The search seeks, among 13 crystals that contain arsenic, one with an effective electron mass of 0.08 mₑ to within 0.02 mₑ, calculating each candidate in turn with LDA in SIESTA 5.4.2. The crystal structures were relaxed beforehand with PBEsol. The table lists the minimum direct gap of each candidate as obtained in earlier calculations.

| candidate | structure | minimum direct gap (eV) |
|---|---|---|
| AlB3As4 | P-43m | 1.04 |
| Ga5SbAs2P2 | Cm | 0.41 |
| Ca2MgAs2H4O10 | P-1 | 3.90 |
| Al2GaIn2As5 | Cm | 0.55 |
| AlGa5As6 | P3m1 | 0.50 |
| Ca3Li3SbAsP | P-6 | 0.95 |
| Al3Ga4As7 | R3m | 0.77 |
| BAs | zinc blende | 3.36 |
| NaLiAsPN4 | I-4 | 4.14 |
| Al3Ga2As4P | I-4m2 | 1.17 |
| Al2GaBAs4 | P-42m | 1.05 |
| Na6AsPO8 | P23 | 3.21 |
| AlGaInAs3 | Imm2 | 0.45 |

Among crystals that contain arsenic, a larger minimum direct gap has mostly gone with a larger effective electron mass in earlier results. The choice of candidates follows this rule.

Al2GaIn2As5 is taken first and gives 0.04 mₑ. Since the value is too low, Al3Ga4As7 follows, with its larger minimum direct gap of 0.77 eV. The result is 0.05 mₑ. To raise the result, AlB3As4, with a larger minimum direct gap of 1.04 eV, is calculated next: 0.32 mₑ. The last two results, joined by a straight line, point to a minimum direct gap near 0.80 eV. Among those left, Ca3Li3SbAsP at 0.95 eV is closest, and it gives 0.28 mₑ. No untried candidate has a minimum direct gap between 0.77 eV and 0.95 eV, the interval in which the sought crystal is expected to lie according to the results so far and the rule guiding the search. The search therefore closed with Al3Ga4As7 as the closest case, at 0.05 mₑ.